Using PBEsol in VASP, we calculate the band gap of 13 crystals of space group Cm one at a time until one reaches 1.771 eV, within 0.100 eV. The following table gives the mean atomic mass, already available for all candidates.

| candidate | mean atomic mass (u) |
|---|---|
| TiW2Si3Ge3 | 80 |
| Ba2Zr3HfSn2O12 | 58 |
| Ta3Nb3C2N4 | 75 |
| Ba2Mg4BiAs3 | 81 |
| BaTaNb2O6 | 60 |
| GaAuHg2Se3S | 117 |
| SiGe4C5 | 38 |
| GaSb3P4 | 70 |
| Al4As2PN | 38 |
| Nb2B2SO7 | 29 |
| ScAl7N8 | 22 |
| Pt3IrSi4 | 111 |
| HfWO5 | 63 |

Among crystals of space group Cm, a higher mean atomic mass has mostly gone together with a smaller band gap in earlier results, and the search makes use of this. The search starts with BaTaNb2O6, whose band gap is found to be 0.000 eV. That falls short of the target, which points to a lower mean atomic mass. The next candidate is ScAl7N8 (22 u), and it yields 3.933 eV. Being above the target, this result leads us to Ba2Zr3HfSn2O12, which has a higher mean atomic mass of 58 u. The calculation returns 2.860 eV. After three runs, the search closes without finding the crystal it was looking for. Judging from the results and the guiding rule, that crystal should have a mean atomic mass somewhere between 58 u and 60 u, yet no remaining candidate lies in this interval. The nearest value obtained was 2.860 eV, for Ba2Zr3HfSn2O12.